Finding the biaxial strain in the (0001) plane at which Zr2AlC (P6_3/mmc) reaches a given volume per atom

Using MACE-MPA-0 in MACE 0.3.16, we search for the biaxial strain in the (0001) plane at which the volume per atom of Zr2AlC (P6_3/mmc) lies within 0.040 Å³ of 17.023 Å³. We are restricted to the settings -3, -2, -1 and 0 %, and no other runs can be performed.

Our first run is made at 0 %, and it gives 17.263 Å³.

At this stage the value is too high. It is known that stretching a crystal usually gives it more volume, and so the setting −1 % should bring the value closer to the target. The run gives 17.019 Å³.

That is close enough to 17.023 Å³ to meet the tolerance, and the search is therefore finished.

Interpolation between the calculated points puts the setting for exactly 17.023 Å³ at roughly −0.98 %.